Which of the crystals that contain aluminium has the wanted Grüneisen parameter

Which of 12 crystals that contain aluminium has a Grüneisen parameter of 1.478, within 0.070? The Grüneisen parameter is calculated with PBEsol in VASP 6.6.1, one candidate at a time. Previous calculations provide the bulk modulus of each candidate. They are listed in the table below.

| candidate | structure | bulk modulus (GPa) |
|---|---|---|
| ZrAl | P4/mmm | 110.7 |
| AlCuPt | Imm2 | 187.8 |
| HfAlAu2 | Heusler | 160.0 |
| BaSrNbAlO6 | F-43m | 177.1 |
| LiAlSn | half-Heusler | 47.7 |
| Al3GaO6 | R3 | 236.9 |
| Al3PtRhIr | P4mm | 219.2 |
| Al2O3 | Cmc2_1 | 87.4 |
| Al3NiRhRu | P4mm | 199.3 |
| TiAlAg | P6_3/mmc | 122.4 |
| AlB2As3 | I-4m2 | 108.9 |
| Li2Al2SiGe | P-4m2 | 63.2 |

Within crystals that contain aluminium, the Grüneisen parameter has mostly been larger where the bulk modulus is higher, according to earlier results. This rule, limited to crystals that contain aluminium, steers the choice of candidates. We begin with TiAlAg. Its Grüneisen parameter comes out as 1.792. The value is too high. A lower bulk modulus should help, so Al2O3 (87.4 GPa) is next. Its result is 0.045. A straight line through the last two results puts the target at a bulk modulus of about 116.1 GPa. Of the candidates left, ZrAl comes nearest (110.7 GPa), and it gives 1.478. The search ends with this crystal, after three runs.